Screening crystals that contain arsenic for a target bulk modulus

Among 13 crystals that contain arsenic, the workflow seeks one with a bulk modulus within 3 GPa of 130 GPa, calculating the bulk modulus with PET-OMat-S in UPET for one candidate at a time.

The mean nearest-neighbour distance of every candidate is known from earlier calculations and is listed below.

```
candidate     structure  mean nearest-neighbour distance (Å)
Ca3Ag3As2P        P-62c                                2.811
AlGa3Sb2As2        Fmm2                                2.560
AlGa3BiAs3           Pm                                2.525
Ca2AsBr           P-6m2                                2.939
Ga3InAsN3            Cm                                2.074
Al4As3P           I-42m                                2.429
Al5GaAs3P3         P3m1                                2.414
CdAs2O6           P-31m                                1.921
ZnCdSn2As2P2         P1                                2.498
Ga3SbAsP             Pm                                2.461
Al5InAs3P3           Cm                                2.422
YCo2Au2As2           Pm                                2.502
NiOs3Sb3As5          Pm                                2.513
```

Within crystals that contain arsenic, candidates with a larger mean nearest-neighbour distance have mostly shown a lower bulk modulus in earlier results, which directs the selection. Starting with AlGa3BiAs3, the result is 51 GPa. To raise the result, Ga3InAsN3 is tried, with a smaller mean nearest-neighbour distance of 2.074 Å. It gives 106 GPa. The result lies below the target, so the search moves to a smaller mean nearest-neighbour distance. CdAs2O6, at 1.921 Å, gives 128 GPa. This is the crystal being looked for. The search ends after three runs.